A wanted electronic permittivity among crystals that contain gallium

We look for an electronic permittivity of 7.008, within 0.200, among 13 crystals that contain gallium. Each candidate is calculated in turn with PBE in the unnamed plane-wave code. The table below collects the band gap for every candidate, as found in earlier calculations.

```json
[
  {"candidate": "Al2GaInP4 (P-4m2)", "band gap (eV)": 1.6},
  {"candidate": "Ga2CdSe4 (I-4)", "band gap (eV)": 1.3},
  {"candidate": "Sc4GaN5 (C2/m)", "band gap (eV)": 0.5},
  {"candidate": "AlGa2N3 (Cm)", "band gap (eV)": 2.4},
  {"candidate": "ZnAlGaSe4 (I-4)", "band gap (eV)": 1.8},
  {"candidate": "Sc3Ga2N5 (C2/m)", "band gap (eV)": 1.2},
  {"candidate": "Al3GaIn2N6 (P1)", "band gap (eV)": 1.9},
  {"candidate": "Al2Ga2AsP3 (Cm)", "band gap (eV)": 1.4},
  {"candidate": "AlGa5N6 (Cm)", "band gap (eV)": 2.0},
  {"candidate": "ScAl3Ga2N6 (P3m1)", "band gap (eV)": 2.8},
  {"candidate": "ScAlGa2N4 (Cm)", "band gap (eV)": 1.9},
  {"candidate": "Sc2Al3GaN6 (C2/m)", "band gap (eV)": 1.7},
  {"candidate": "Al4GaBN6 (Cm)", "band gap (eV)": 3.7}
]
```

Earlier results for crystals that contain gallium show that those with a larger band gap mostly have a lower electronic permittivity. This guides the choice of the next candidate.

We start with AlGa2N3. Its electronic permittivity comes out as 5.436. The result is too low. We move to a crystal with a smaller band gap, ZnAlGaSe4 (1.8 eV), which gives 6.931. This crystal is the one that was looked for, so the search stops here.